## Crystals of space group P-3m1: selection of a crystal with a given density

The aim is to identify which of 10 crystals of space group P-3m1 has a density of 5.351 g/cm³, within 0.100 g/cm³. The density is calculated for one candidate at a time with rev-vdW-DF2 in Quantum ESPRESSO. The mean atomic mass is known for all candidates, as shown in the table.

| candidate | mean atomic mass (u) |
|---|---|
| Ge2As2O5 | 42 |
| BeSe | 44 |
| Sc2GeSb2S7 | 53 |
| TiTaSe4 | 91 |
| GeSb4Se4 | 97 |
| Sc4GeTe6S | 88 |
| ScBN2 | 21 |
| NbSeS | 68 |
| WSn2S6 | 68 |
| Cd3Te2Se | 112 |

Earlier results for crystals of space group P-3m1 show that those with a higher mean atomic mass mostly have a higher density. This is used to guide the choice of candidates. Ge2As2O5 was calculated first and yielded 5.233 g/cm³. To bring the value up, the next pick had a higher mean atomic mass. It was Sc2GeSb2S7, whose mean atomic mass was 53 u, and the result was 3.889 g/cm³. The result for Sc2GeSb2S7 moved away from the target, contrary to the rule of thumb, so the mean atomic mass is evidently not the only factor. The search continues. As the last result is too low, Sc4GeTe6S, with a higher mean atomic mass (88 u), was calculated next and gave 5.258 g/cm³. With this result inside the tolerance, the search among the crystals was concluded after three runs.